Setting strain along [0001] under uniaxial stress to reach a chosen Fermi velocity in VFeC (P3m1)

The aim is to find the strain along [0001] under uniaxial stress at which VFeC (P3m1) attains a Fermi velocity of 2.645 ×10⁵ m/s (tolerance 0.008 ×10⁵ m/s). Calculations with r2SCAN in VASP 6.6.1 are used to answer this. The structures used here are those obtained from an earlier relaxation with PBEsol. Results can be obtained at -0.8, 0, +0.8 and +1.6 %. Intermediate or additional settings are not available.

The first run, at 0 %, gives 2.753 ×10⁵ m/s. Since the value is too high and the direction is not yet known, +0.8 % is tried next. The result is 2.701 ×10⁵ m/s. On a linear estimate from the last two runs, about +1.66 % is required. The run at +1.6 %, closest to this, gives 2.646 ×10⁵ m/s. This meets the target within the tolerance. The search concludes after three runs.

The table below lists all runs described above, in the order in which they were carried out.

| strain (%) | mean Fermi velocity (×10⁵ m/s) |
|---|---|
| 0 | 2.753 |
| 0.8 | 2.701 |
| 1.6 | 2.646 |